At which biaxial strain in the (001) plane does NbVO5 (Cm) have a mean nearest-neighbour distance of 1.787 Å, within 0.002 Å? We answer this question with PBEsol calculations in the unnamed code. The calculations are possible at -1.5, 0, +1.5 and +3 % and at no other setting.

We start at 0 % and obtain 1.765 Å.

So far the result is too low. We know that stretching a crystal usually moves its atoms apart. This points to +3 %, which yields 1.787 Å. This meets the target of 1.787 Å within the tolerance, and the search finishes after two runs.